Task: among 9 films that contain sulfur, locate one whose electron affinity lies within 0.1 eV of 3.6 eV. Each candidate gets its own PBE+D4 calculation in CP2K. We take structures that were relaxed beforehand with PBEsol, not with the method of these calculations.

Earlier calculations give the band gap for each candidate, listed in the table below.

| candidate | crystal structure | film | band gap (eV) |
|---|---|---|---|
| ZnS(10-10) | P6_3mc | 10.9 Å | 1.0 |
| BaCa2S3(11-20) | P-3m1 | 4.1 Å | 2.9 |
| Zn3SeS2(100) | Imm2 | 5.8 Å | 2.3 |
| Zn2SeS(11-20) | P3m1 | 7.8 Å | 2.5 |
| CsAg3S2(100) | C2/m | 14.6 Å | 0.5 |
| Au2S3(010) | Fdd2 | 7.1 Å | 0.4 |
| CdZnS2(11-20) | P3m1 | 5.9 Å | 2.4 |
| Zn2HgSeS2(100) | Imm2 | 7.9 Å | 1.6 |
| Na2S(001) | Pnma | 16.6 Å | 1.9 |

Among films that contain sulfur, a larger band gap mostly goes with a smaller electron affinity, according to earlier results. The search uses this to pick candidates.

We start with ZnS(10-10) and get 4.1 eV. Above target, so a larger band gap is next: Zn2HgSeS2(100) (1.6 eV) gives 4.2 eV. The result for Zn2HgSeS2(100) moves away from the target, against the rule of thumb. So the band gap is not all that counts, and we continue. We need a lower value and turn to Zn3SeS2(100), with a larger band gap of 2.3 eV. It returns 3.6 eV. That matches 3.6 eV, and the search ends with this crystal after three runs.